The task is to find, among 9 crystals that contain silicon, one with a mean nearest-neighbour distance within 0.020 Å of 1.856 Å. Each candidate requires a separate LDA calculation in the unnamed code.

The following table gives the known mean atomic mass of all candidates.

| candidate | structure | mean atomic mass (u) |
|---|---|---|
| SiGeN2O | P2_1 | 28.9 |
| ZrSiGe2O8 | Cmmm | 32.7 |
| Co3PdSi8 | Cmmm | 42.3 |
| MgSiN2 | R3m | 20.1 |
| WSiGe2O8 | C2/m | 40.4 |
| NiPt2IrSi2 | R-3m | 116.2 |
| Si7Ge3 | Cm | 41.4 |
| Si4GeC3 | P-43m | 27.6 |
| NiPt2RuSi2 | R-3m | 101.0 |

For crystals that contain silicon, earlier results indicate that the mean nearest-neighbour distance is mostly larger where the mean atomic mass is higher. The search uses this as a guide.

Starting with MgSiN2, the calculated mean nearest-neighbour distance is 1.770 Å.

The result falls short of the target. The next candidate has a higher mean atomic mass: SiGeN2O (28.9 u), giving 1.685 Å.

The result for SiGeN2O does not follow the rule of thumb and moves away from the target. The mean atomic mass alone does not govern the outcome. The search continues. Since the value lies below the target, Co3PdSi8 is chosen for its higher mean atomic mass of 42.3 u. It yields 2.285 Å.

A straight line through the last two results puts the target at a mean atomic mass of about 32.7 u. Of the crystals left, ZrSiGe2O8 comes nearest, with 32.7 u, and gives 1.849 Å.

The tolerance is met, and this crystal is the one looked for. The search took four runs.